The question addressed here is which strain along [11-20] under uniaxial stress yields a transverse strain of 0.6 % for SiGe (R-3m), within 0.1 %. It is answered by GFN1-xTB calculations in tblite. Runs can be carried out at -2, -1, +1 and +2 % and at no other settings.

Starting at +2 %, the calculation yields -0.5 %.

Because a crystal that is stretched in one direction usually shrinks across it, and the current value is too low, the search was moved to +1 %. There, -0.3 % was obtained.

The previous step went in the right direction but not far enough. The next calculation is therefore performed further on, at -2 %, and gives 0.6 %.

The target value, 0.6 %, is thus reached within the tolerance, and the search was stopped.